**Screening films that contain tellurium by electron affinity**

The target is an electron affinity of 3.2 eV, with a tolerance of 0.1 eV. We compute candidates from 15 films that contain tellurium one after the other, using LDA in SIESTA 5.4.2.

For each candidate, the band gap is known from earlier calculations. The table lists these values.

| candidate | crystal structure | film | band gap (eV) |
|---|---|---|---|
| ZnTe(110) | zinc blende | 10.9 Å | 1.907 |
| GaInTeS(100) | Pmn2_1 | 8.2 Å | 0.493 |
| Zn2TeSe(11-20) | R3m | 4.1 Å | 2.651 |
| BaSrTe2(110) | – | 9 Å, Ba at the surface | 1.888 |
| Na2Te(111) | antifluorite | 8.4 Å | 2.380 |
| Pb2TeS(010) | – | 8 Å, S at the surface | 0.452 |
| CaPbTeS(11-20) | – | 9 Å, S at the surface | 1.446 |
| SnPbTeSe(100) | P4/nmm | 4.4 Å | 1.075 |
| ZnCd2Te2S(010) | Imm2 | 6.5 Å | 1.025 |
| Ge2PbTe3(11-20) | – | 13 Å, Pb at the surface | 0.451 |
| Cd2TeS(110) | – | 9 Å, S at the surface | 1.075 |
| Zn3TeSe2(10-10) | – | 10 Å, Te at the surface | 1.213 |
| SnPb2TeSe2(110) | I4/mmm | 9.2 Å | 0.294 |
| GaInTe5(100) | I-4 | 11.9 Å | 0.793 |
| HgTe(110) | – | 7 Å, Te at the surface | 1.124 |

Among films that contain tellurium, a larger band gap has mostly gone together with a smaller electron affinity in earlier results, and the search makes use of this.

1. For GaInTe5(100), the first candidate, we obtain an electron affinity of 4.5 eV.
2. Too high. Next comes BaSrTe2(110), with a larger band gap of 1.888 eV. We obtain 2.0 eV.
3. The last two results define a line that meets the target at a band gap of roughly 1.362 eV. We choose CaPbTeS(11-20), with 1.446 eV, and get 3.2 eV.

With its value inside the tolerance around the target of 3.2 eV, this crystal completes the search after three runs.